Search among 13 crystals that contain indium for a maximum zone-centre phonon frequency without LO shift of 372 cm⁻¹, tolerance 20 cm⁻¹. Method: PET-OMAD-S in UPET, one candidate per run.

For every candidate, the mean atomic mass is known in advance. It is given below.

```
candidate	structure	mean atomic mass (u)
InBiS	P3m1	119
Ga2In5As7	R3m	88
GaIn3As3P	R3m	84
GaIn3N4	P-4m2	59
TiIn	P4/mmm	81
LiInO2	I4_1/amd	38
TaInO4	P2/c	60
Y2AlIn3N6	Cm	53
InB3P4	P-43m	34
GaInS3	P6_3/mmc	56
BaHfInGe2	Cmmm	115
Y3InC	Pm-3m	79
In3AgAu2	R3m	141
```

For crystals that contain indium, earlier results show a trend: those with a higher mean atomic mass mostly have a lower maximum zone-centre phonon frequency without LO shift. The search uses this. First candidate: In3AgAu2. Its maximum zone-centre phonon frequency without LO shift is 149 cm⁻¹. Below target. Next candidate: BaHfInGe2, whose mean atomic mass is lower at 115 u. Result: 239 cm⁻¹. Linear estimate from the last two results: mean atomic mass near 77 u. Closest remaining candidate: Y3InC, at 79 u. Result: 320 cm⁻¹. A linear estimate puts the target at about 56 u in mean atomic mass. The nearest candidate left is GaInS3, with 56 u. Result: 366 cm⁻¹. This is the crystal in question, and the search is done.